Which biaxial strain in the (001) plane gives SiGeO4 (Pc) the wanted band gap

Aim: find the biaxial strain in the (001) plane at which SiGeO4 (Pc) has a band gap of 7.448 eV, within 0.006 eV. Calculations with PBE0@PBE in GPAW. Before these calculations, each structure was relaxed with LDA. Settings that can be run are limited to -1.5, 0, +1.5 and +3 %.

The first calculation, at 0 %, yields 7.418 eV. Too low. One run does not show which way to go, so a second run at +3 %: 7.323 eV.

Straight-line estimate: -0.9 %. Next run at the nearest available setting, -1.5 %. Result 7.450 eV. That meets the target 7.448 eV within tolerance. Search stopped after three runs.